At what shear strain between [100] and [001] does the minimum direct gap of Ba4Sn5PbO15 (P4/mmm) reach 1.15 eV within 0.01 eV? Runs with PBE in CP2K 2026.2 settle this. Before these calculations, the geometries were relaxed with r2SCAN. Calculations are available only at 0, +2.25, +4.5 and +6.75 %, so the answer must be chosen from these settings.

In the first run, at 0 %, the value obtained is 1.18 eV. The value from the first run, made at a limiting setting, exceeds the target. The search therefore continues on the only side left, where +2.25 % gives 1.15 eV. This agrees with the target of 1.15 eV within the tolerance, so the search ends after two runs.